Tuning the uniaxial stress of Mg4ZnCdO6 (P-3m1) by strain along [11-20] under uniaxial stress

We look for the strain along [11-20] under uniaxial stress that brings the uniaxial stress of Mg4ZnCdO6 (P-3m1) to −2.5 GPa, to within 0.5 GPa, with PBEsol calculations run in VASP 6.6.1. No setting other than -2, -1, +1 and +2 % can be run.

A first calculation at +1 % yields 2.3 GPa. So far the result is too high, and more stretching needs more tensile stress. The search therefore moves to −2 % and obtains −5.2 GPa. The linear estimate from the last two runs is about −0.9 %, so the next run is at −1 %, the closest available setting: −2.5 GPa. The result is close enough to −2.5 GPa, and the search ends here.

For reference, the following table collects the runs described above in the order in which they were made.

\begin{tabular}{lr}
\hline
strain (\%) & uniaxial stress (GPa) \\
\hline
1 & 2.3 \\
-2 & -5.2 \\
-1 & -2.5 \\
\hline
\end{tabular}